## Adjustment of biaxial strain in the (010) plane to set the band gap of TaNbIn2O8 (P2)

For TaNbIn2O8 (P2), the biaxial strain in the (010) plane is adjusted until the calculated band gap lies within 0.020 eV of 5.060 eV. All runs use HSE06@PBE in GPAW. Crystal structures were relaxed beforehand with PBEsol. Calculations are available only at the following settings: -2.4, -1.2, 0, +1.2 and +2.4 %.

The first run, at 0 %, gives 5.266 eV.

The value exceeds the target, and the direction of the dependence is not yet known. A second run at +1.2 % gives 5.172 eV.

The linear estimate based on the last two runs is +2.6 %. At +2.4 %, the nearest setting available, the result is 5.065 eV.

The deviation from 5.060 eV is within the tolerance. The search is complete after three runs.